## Setting the density of Al2Ga3N5 (R3m) by varying the biaxial strain in the (0001) plane

Which biaxial strain in the (0001) plane gives Al2Ga3N5 (R3m) a density of 4.95 g/cm³, allowing 0.01 g/cm³? The answer comes from calculations with r2SCAN, run in VASP. Runs can only be done at -0.75, 0, +0.75 and +1.5 %. Nothing in between is available.

Starting at 0 %, the calculation returns 5.02 g/cm³.
We know that stretching a crystal usually lowers its density. With the value so far too high, the next setting to try is +1.5 %. It gives 4.90 g/cm³.
From a linear estimate through the last two points, the target lies near +0.87 %. The closest available setting, +0.75 %, yields 4.96 g/cm³.
This meets the tolerance, which ends the search after three runs.